Among 9 crystals of space group I-4m2 that contain phosphorus, we look for one with a density of states near the Fermi level of 0.246 states/eV per atom ± 0.020 states/eV per atom. Candidates are calculated one by one with PBEsol in Quantum ESPRESSO 7.5.

Earlier calculations give the volume per atom of each candidate:

| candidate | volume per atom (Å³) |
|---|---|
| Ga2SbP3 | 22.98 |
| GaSb2AsP2 | 25.55 |
| CaMnFeP2 | 14.11 |
| CaCoNiP2 | 13.65 |
| CaMnCoP2 | 14.02 |
| Ga2InBi2P | 29.31 |
| BaNiAgP2 | 19.46 |
| AlSb2AsP2 | 25.66 |
| GaIn2Bi2P | 31.39 |

Earlier results for crystals of space group I-4m2 that contain phosphorus show that those with a larger volume per atom mostly have a lower density of states near the Fermi level. This guides the choice. The first candidate is CaMnCoP2, with a density of states near the Fermi level of 0.433 states/eV per atom. This is too high, so the next candidate has a larger volume per atom: BaNiAgP2, at 19.46 Å³. It gives 0.627 states/eV per atom. The result for BaNiAgP2 moved away from the target, against the rule of thumb, so the volume per atom is not all that counts. The search continues. To bring the value down, the next choice has a larger volume per atom: Ga2InBi2P, with 29.31 Å³, giving 0.152 states/eV per atom. By a linear estimate, the target corresponds to a volume per atom of about 27.36 Å³. The next candidate is AlSb2AsP2, nearest at 25.66 Å³, which gives 0.251 states/eV per atom. The result meets the target, so this crystal ends the search.